Searching crystals of space group P3m1 for a target maximum zone-centre phonon frequency without LO shift

We look for a crystal among 11 crystals of space group P3m1 whose maximum zone-centre phonon frequency without LO shift is 399 cm⁻¹, to within 20 cm⁻¹. Candidates are calculated one by one with LDA in VASP 6.6.1. The mean atomic mass of each candidate is already known and is listed below.

```
candidate,mean atomic mass (u)
CaZnSeS,54.1
MgZn2S3,41.9
LuYO3,62.4
Al2SbP3,44.8
ZnGeN2,41.5
CdPbTe2,143.7
YScO3,36.4
MgCdPI,73.6
Si7PbC8,31.2
Co2NiGe2,64.4
GePb2C,124.8
```

Among crystals of space group P3m1, a higher mean atomic mass has mostly gone with a lower maximum zone-centre phonon frequency without LO shift in earlier results. We use this to pick the next candidate.

The search begins with YScO3, and the result is 571 cm⁻¹.

The value is too high, which points to a higher mean atomic mass. The next choice, LuYO3 at 62.4 u, yields 542 cm⁻¹.

The result lies above the target, so the search moves to a higher mean atomic mass. MgCdPI, at 73.6 u, gives 399 cm⁻¹.

So this is the crystal that was looked for, and no further candidates need to be checked.